### Control of density of states near the Fermi level in MgMn6Ga3As3 (P-6m2) by share of Ga replaced by Al

The task is to find the share of Ga replaced by Al at which MgMn6Ga3As3 (P-6m2) has a density of states near the Fermi level of 0.82 states/eV per atom, to within 0.01 states/eV per atom. Calculations with LDA, run in GPAW, are used for this. The structures were not relaxed with the method used here but were obtained earlier with PBE. Only the settings 0, 33.3, 66.7 and 100 % can be computed.

The search starts at 0 %. The result there is 0.71 states/eV per atom. Since the first run sat at the end of the available range and fell short of the target, the remaining candidates all lie on one side. 66.7 % is taken next and yields 0.79 states/eV per atom.

A straight line through the last two points puts the target near 92 %. We run at 100 %, the nearest available setting, and obtain 0.82 states/eV per atom. This agrees with the target of 0.82 states/eV per atom to within the tolerance, which ends the search after three runs.